Calculations at the MACE-MPA-0 level in MACE 0.3.16 were used to locate the share of Sb replaced by Bi at which Li3Sb (Fm-3m) attains a density of 4.26 g/cm³, to within 0.08 g/cm³. Runs can be carried out only at 0, 25, 50, 75 and 100 %, with no intermediate settings.

The search starts at 75 % with a result of 4.64 g/cm³. This is too high, and since a single run does not show which direction to take, a second run was made at 100 %, giving 5.02 g/cm³. The linear estimate based on the last two runs is about 50 %, and the closest setting that can be used, 50 %, gives 4.23 g/cm³. This value is within the tolerance, so the search ends after three runs.